Using GPAW 26.7.0 with PBE+D3(BJ), we vary the pressure for MoPBr (P-6m2) until its lattice parameter a comes to 3.160 Å, within 0.004 Å. We can run the calculation at 0, 1.5, 3 and 6 GPa, but not at any other setting.

The search begins at 3 GPa, which gives 3.150 Å. So far the result is too low. It is known that pressure usually shortens the lattice parameters. This points to 0 GPa as the next setting, which yields 3.189 Å.

The results at 0 GPa and 3 GPa bracket the target. A run at 1.5 GPa, between the two, yields 3.169 Å. No setting meets the tolerance. The target of 3.160 Å lies between the results for 1.5 GPa and 3 GPa, which are neighbouring settings, but neither is close enough. The nearer one is 1.5 GPa, with 3.169 Å. A straight line between the two results reaches the target at about 2.2 GPa.